We look for the biaxial strain in the (100) plane that brings the mean nearest-neighbour distance of Mo4Se3S5 (Cm) to 2.408 Å, allowing a tolerance of 0.001 Å. The calculations use PET-MAD-S 1.6+D3(BJ) in UPET. Since calculations could be done at -3.6, -2.4, -1.2 and 0 % only, the question must be answered among these values.

Starting at 0 %, we find 2.434 Å. The value so far is too high. Since stretching a crystal usually moves its atoms apart, the next setting to try is -2.4 %, which gives 2.416 Å. Fitting a straight line to the last two runs puts the target at about -3.5 %. We take -3.6 %, as close as we can get, and find 2.408 Å. This is within the tolerance, so the search ends here.

The runs described above are listed below in the order in which they were carried out.

\begin{tabular}{lr}
\hline
strain (\%) & mean nearest-neighbour distance (Å) \\
\hline
0 & 2.434 \\
-2.4 & 2.416 \\
-3.6 & 2.408 \\
\hline
\end{tabular}